Calculations with PBE in the unnamed code were made for one candidate after another, to find among 13 point defects in crystals that contain phosphorus one with a change in volume per atom of 1.965 % within 0.200 %. The following table gives the distance to the site's neighbours of the candidates, as found in earlier calculations.

| candidate | crystal structure | defect | mean distance to neighbours (Å) |
|---|---|---|---|
| AlIn5As2P4 | Cm | Sn-doped, cell of 36 atoms | 2.6473 |
| Sn4As3P | Pm-3m | S-doped, cell of 32 atoms | 2.9541 |
| AlGaPN | Pm | 8.33% C | 2.0274 |
| In2PO5 | P-1 | N-doped, cell of 32 atoms | 1.6071 |
| ZrCoP2 | P4/nmm | 12.5% Hf | 2.8149 |
| Al2PN | C222 | O-doped, +0.8% biaxial strain in the (110) plane, cell of 32 atoms | 2.0651 |
| OsAsP | Pmn2_1 | Te-doped, cell of 24 atoms | 2.6025 |
| Al2In5AsP6 | Imm2 | Hg-doped, cell of 28 atoms | 2.5810 |
| Ga3AsP2 | Cm | S-doped, cell of 36 atoms | 2.4838 |
| GdPd2P2 | I4/mmm | Li-doped, cell of 25 atoms | 2.4632 |
| Ga2InAs2P | P3m1 | Pb-doped, cell of 24 atoms | 2.7095 |
| Al5GaAs2P4 | Cm | Te-doped, cell of 36 atoms | 2.8297 |
| Sc8P3I3 | C2/m | S-doped, cell of 28 atoms | 2.5256 |

Since earlier results for point defects in crystals that contain phosphorus had mostly paired a larger distance to the site's neighbours with a larger change in volume per atom, this relation was used to pick the next candidate. First, Te-doped Al5GaAs2P4 was calculated, giving 2.465 %. Since the value was above the target, the search moved to a smaller distance to the site's neighbours with Pb-doped Ga2InAs2P, at 2.7095 Å, which gave 1.939 %. The result matched the target of 1.965 % within the tolerance, so this crystal was the one sought.